The task is to find which of 10 crystals of space group I-4m2 has a longitudinal speed of sound of 5.002 km/s, within 0.090 km/s. The longitudinal speed of sound is calculated for one candidate at a time, with LDA in GPAW 26.7.0.

What we know beforehand is the mean atomic mass of every candidate, listed here:

\begin{tabular}{lr}
\hline
candidate & mean atomic mass (u) \\
\hline
GaB2SbAs2 & 60.49 \\
Al2BAs2P & 40.93 \\
In2BAsP2 & 62.89 \\
MgCd2Te2S & 89.40 \\
Al3Sb2As & 66.56 \\
Mg2CdS3 & 42.87 \\
Al3SbAs2 & 58.76 \\
Al2GaAs2P & 50.75 \\
MgZn2Se3 & 65.33 \\
CdHg2S3 & 101.63 \\
\hline
\end{tabular}

Since earlier results for crystals of space group I-4m2 show that a higher mean atomic mass mostly comes with a lower longitudinal speed of sound, we choose the next candidate with this in mind. Beginning with Mg2CdS3, we find a longitudinal speed of sound of 5.284 km/s. The result is too high, so we pick Al2GaAs2P, which has a higher mean atomic mass of 50.75 u. Its calculation gives 5.981 km/s. With Al2GaAs2P, the value moved away from the target instead of towards it, which shows that the mean atomic mass is not the only factor. We continue the search. Since the result is above the target, we turn to a crystal with a higher mean atomic mass, namely Al3Sb2As (66.56 u). It gives 4.974 km/s. This is the crystal we were looking for, so the search ends here after three runs.